Adjusting the minimum direct gap of MgAl2Se2S2 (R-3m) by biaxial strain in the (0001) plane

At which biaxial strain in the (0001) plane does MgAl2Se2S2 (R-3m) have a minimum direct gap of 3.20 eV, within 0.01 eV? Calculations with SCAN in VASP provide the answer. The geometries entering these calculations come from an earlier relaxation with PBE+D3(BJ). The calculations can only be run at the following settings: -2.4, -1.6, -0.8 and 0 %.

We start at -1.6 % and obtain 3.13 eV. The result is too low, but from one point we cannot yet see the direction. A second run at -0.8 % gives 3.05 eV.

From a straight line through the two latest points, the target should lie near -2.30 %. The closest setting available, -2.4 %, yields 3.20 eV. This agrees with the target within the tolerance, which concludes the search.